### Screening films with (11-20) faces by electron affinity

There are 10 films with (11-20) faces to choose from, and the goal is an electron affinity of 3.811 eV within 0.070 eV. Candidates are calculated in turn with PBE0 in the unnamed code. Before these calculations, the structures had been relaxed with PBE.

Here is the band gap of each candidate, taken from earlier calculations:

\begin{tabular}{lrrr}
\hline
candidate & crystal structure & film & band gap (eV) \\
\hline
Si5Sn(11-20) & P3m1 & 6.0 Å, H-capped & 2.801 \\
KYF4(11-20) & R-3m & 10.1 Å & 8.939 \\
Ga3InSb4(11-20) & R3m & 11.2 Å & 1.613 \\
Ga4SbAsP2(11-20) & R3m & 10.2 Å & 1.898 \\
MgTiO3(11-20) & R-3 & 10.2 Å & 5.268 \\
Sc2SeC(11-20) & R3m & 9.5 Å & 2.175 \\
In2CS(11-20) & R3m & 7.7 Å & 1.796 \\
Ga5As2P3(11-20) & R3m & 5.9 Å & 1.686 \\
Cd3Hg2SeS4(11-20) & R3m & 8.5 Å & 2.649 \\
Zn2Cd2Te3Se(11-20) & R3m & 11.1 Å & 2.721 \\
\hline
\end{tabular}

Earlier results for films with (11-20) faces show that those with a larger band gap mostly have a smaller electron affinity. That guides the choice of the next candidate.

1. Starting with Zn2Cd2Te3Se(11-20), the calculated electron affinity is 3.456 eV.
2. That is too low, so the next pick has a smaller band gap: In2CS(11-20), with 1.796 eV. It gives 3.836 eV.

This is close enough to 3.811 eV, and the search ends here after two runs.